Calculations with PBE in Quantum ESPRESSO 7.5, made for one candidate at a time, are used to identify which of 14 crystals that contain mercury has a density of states near the Fermi level of 0.310 states/eV per atom, within 0.010 states/eV per atom. For the relaxation of the structures, which was done first, PBEsol was used.

Known values of the mean atomic mass for all candidates appear in the table below.

| candidate | mean atomic mass (u) |
|---|---|
| Hg2TeS (Ima2) | 140.21 |
| ZnHgS2 (P4/mmm) | 82.52 |
| CdHg (WC type) | 156.50 |
| Sr2InTlHg4 (R-3m) | 162.10 |
| LiHg (R-3m) | 103.77 |
| MgHg3Te3Se (P4/mmm) | 135.98 |
| MgHgS2 (P4/mmm) | 72.25 |
| KHgCl3 (cubic perovskite) | 69.21 |
| Zn4HgAs3 (P4/mmm) | 85.86 |
| Hg5Te3S2 (I4/mmm) | 144.99 |
| NaAgHgO2 (I4mm) | 72.69 |
| Ba2CdHgO4 (P4/mmm) | 81.46 |
| HgCdTe2 (P4/mmm) | 142.05 |
| Ba2CuHgO4 (P4/mmm) | 75.35 |

Previous results show a trend within crystals that contain mercury: a higher mean atomic mass mostly goes with a higher density of states near the Fermi level. The search uses this to choose.

As a starting point, Zn4HgAs3 is calculated, giving a density of states near the Fermi level of 0.290 states/eV per atom.

This is too low, so a crystal with a higher mean atomic mass comes next: LiHg, whose mean atomic mass is 103.77 u. It gives 0.318 states/eV per atom.

With this value inside the tolerance, the search is complete after two runs.